The task is to find the biaxial strain in the (001) plane at which InCuSe2 (P-4m2) has an in-plane stress of −1.42 GPa, within 0.10 GPa. The calculations use rSCAN in GPAW. Results can be obtained at -2, -1, +1 and +2 % only.

At −1 %, the first calculation gives −0.69 GPa. So far the value is too high. It is known that more stretching needs more tensile stress. This points to −2 % as the next setting. The result is −1.42 GPa. This meets the target of −1.42 GPa. The search took two runs.